Tuning the density of WMo6 (Fmmm) by biaxial strain in the (001) plane

Which biaxial strain in the (001) plane gives WMo6 (Fmmm) a density of 11.414 g/cm³, within 0.010 g/cm³? This is determined with PBEsol in VASP. Runs are possible only at the following settings: 0, +0.75, +1.5 and +2.25 %.

The search starts at 0 %, with a result of 11.699 g/cm³.

The value so far is too high. Since stretching a crystal usually lowers its density, the next run uses +1.5 %, which gives 11.508 g/cm³.

By a straight line through the last two runs, the target lies near +2.24 %. At +2.25 %, the nearest available setting, the result is 11.415 g/cm³.

That is close enough to the target, so the search stops here.

The following table collects the runs in the sequence in which they were performed.

```
strain (%)  density (g/cm³)
0                    11.699
1.5                  11.508
2.25                 11.415
```